Finding the biaxial strain in the (0001) plane that gives Ca3Ag3As2P (P-6) the wanted strain normal to the plane

The question is simple to state: what biaxial strain in the (0001) plane gives Ca3Ag3As2P (P-6) a strain normal to the plane of −1.759 %, to within 0.200 %? Calculations with r2SCAN+D3(BJ)-ATM in the unnamed code provide the answer. For this question, I am limited to -2.4, -1.2, +1.2 and +2.4 %.

A run at −2.4 % comes first, and it yields 1.754 %. My result is too high at this point. Since a crystal that is stretched in a plane usually gets thinner across it, the next setting should be −1.2 %. It gives 0.865 %. A linear estimate based on the last two runs gives about +2.3 %. Since +2.4 % is the nearest setting available, I run it and find −1.643 %. With this I have reached −1.759 % within the tolerance, after three runs in all.